Which of 14 crystals of space group C2/m has a minimum direct gap of 1.55 eV, within 0.10 eV? Candidates are calculated one at a time with LAK in VASP 6.6.1. The table below collects the mean nearest-neighbour distance of each candidate, known from previous calculations.

| candidate | mean nearest-neighbour distance (Å) |
|---|---|
| SiGe3O8 | 1.83 |
| SnPb3S4 | 3.00 |
| Sr2BiSbO6 | 2.14 |
| Ca2BiSbO6 | 2.10 |
| La2LuAlO6 | 2.05 |
| Sc2Ge2O7 | 1.81 |
| NbAlO4 | 1.86 |
| ZrHf3O8 | 2.09 |
| ZnPb2O3 | 2.12 |
| Ba2BiSbO6 | 2.19 |
| Sc2Si2O7 | 1.71 |
| Zr2HfTiO8 | 2.03 |
| ZnSn2O3 | 2.12 |
| SiGe2 | 2.41 |

Earlier results for crystals of space group C2/m show that those with a larger mean nearest-neighbour distance mostly have a smaller minimum direct gap. This guides the choice among the candidates. First candidate: Ca2BiSbO6, with a minimum direct gap of 3.62 eV. The result lies above the target, so the search moves to a larger mean nearest-neighbour distance. SiGe2, at 2.41 Å, gives 1.51 eV. This is the crystal we were looking for, so the search stops here.